At which biaxial strain in the (11-20) plane does the density of NbN (NiAs type) come to 8.40 g/cm³, within 0.02 g/cm³? We answer this with PBE calculations in VASP. We can run the calculation at -3, -2, -1 and 0 %, and at no other setting.

We start at 0 %. The result is 8.29 g/cm³.

The value so far is too low. We know that stretching a crystal usually lowers its density. The next setting is therefore -1 %. It gives 8.40 g/cm³. That lies within the tolerance. The search took two runs.